The task is to find the biaxial strain in the (0001) plane at which HfSe2 (CdI2 type) has a density of 7.73 g/cm³, to within 0.02 g/cm³. I use LDA in SIESTA 5.4.2 for the runs. Only the following settings can be used for a run: 0, +1, +2 and +3 %.

At 0 %, the first calculation yields 7.98 g/cm³. So far the result has been too high. Stretching a crystal usually lowers its density, which is why I chose +2 % for the next run. The result was 7.73 g/cm³. The value is within the tolerance, which completes the search in two runs.